# Setting the mean nearest-neighbour distance of NiO (R-3m) by shear strain between [1-100] and [0001]

We need the shear strain between [1-100] and [0001] that brings the mean nearest-neighbour distance of NiO (R-3m) to 2.0772 Å, within 0.0010 Å. Runs are made with rigid-ion Morse in LAMMPS 22 Jul 2025. Results can be obtained only for 0, +1.8, +3.6 and +5.4 %.

We begin at 0 % and get 2.0948 Å.
Run one was made at an extreme setting and came out too high. That leaves settings on one side only. +3.6 % is next, with a result of 2.0772 Å.
This is within the tolerance. The search ends after two runs.